Target: a band gap of 1.864 eV, within 0.100 eV. Candidates: 11 crystals that contain aluminium. Each is calculated with HSE06@PBE in GPAW, one at a time. The geometries used here come from a prior PBE relaxation. For each candidate, the mean atomic mass is known in advance. The values are:

```json
[
  {"candidate": "Al3Ga3As4P2", "structure": "Cm", "mean atomic mass (u)": 54.3},
  {"candidate": "CaAlGa3O7", "structure": "P1", "mean atomic mass (u)": 32.4},
  {"candidate": "Al5InN6", "structure": "R32", "mean atomic mass (u)": 27.8},
  {"candidate": "AlGaB2N4", "structure": "P3m1", "mean atomic mass (u)": 21.8},
  {"candidate": "AlGaPN", "structure": "I2_12_12_1", "mean atomic mass (u)": 35.4},
  {"candidate": "Ga3AlAs4", "structure": "Amm2", "mean atomic mass (u)": 67.0},
  {"candidate": "Al4GaInN6", "structure": "Pm", "mean atomic mass (u)": 31.4},
  {"candidate": "LiAlO2", "structure": "R-3m", "mean atomic mass (u)": 16.5},
  {"candidate": "Al3PN2", "structure": "Cmc2_1", "mean atomic mass (u)": 23.3},
  {"candidate": "Al3SbAs2", "structure": "C222_1", "mean atomic mass (u)": 58.8},
  {"candidate": "Al2B2PN3", "structure": "Cm", "mean atomic mass (u)": 18.6}
]
```

The choice is guided by earlier results for crystals that contain aluminium. In these, the band gap is mostly smaller where the mean atomic mass is higher.

Al3PN2 is calculated first. The band gap is 3.483 eV. The result exceeds the target. We move to AlGaPN, with a higher mean atomic mass of 35.4 u, and get 2.610 eV. Too high. Next is Al3Ga3As4P2, whose mean atomic mass is higher at 54.3 u. The result is 2.090 eV. Drawing a straight line through the last two results gives a mean atomic mass near 62.5 u. Next is Al3SbAs2, with 58.8 u. It gives 1.925 eV. This meets the target of 1.864 eV. The search ends here.